The question for GaAs (zinc blende) is at which share of Ga replaced by Al its volume per atom reaches 23.57 Å³, within 0.01 Å³. We are answering it with PW91 calculations in VASP 6.6.1. We can carry out the calculations at 0, 25, 50, 75 and 100 %, and at no other settings.

At 100 %, the starting point, the result is 23.52 Å³. A value that is too low from the very end of the range narrows things down to one side. Our next run therefore used 50 %, and it returned 23.62 Å³.

The linear estimate from the two most recent runs is about 75 %, so we went to the nearest available setting, 75 %. That gives 23.57 Å³. This meets the target of 23.57 Å³ within the tolerance, and the search is finished.